The goal is to find the biaxial strain in the (001) plane that gives Al4CoNiPt2 (I4mm) a maximum atomic spin moment of 0.720 μB, within 0.030 μB. Calculations with PBEsol in GPAW 26.7.0 are used for this. Results can be computed for -2, -1, 0, +1 and +2 %, but not for any other setting.

A first run is made at 0 %. It gives 0.541 μB. The first result is too low. It is not yet clear which way to go. To find out, a run at +2 % follows. It gives 0.700 μB. The target of 0.720 μB is met within the tolerance. The search took two runs.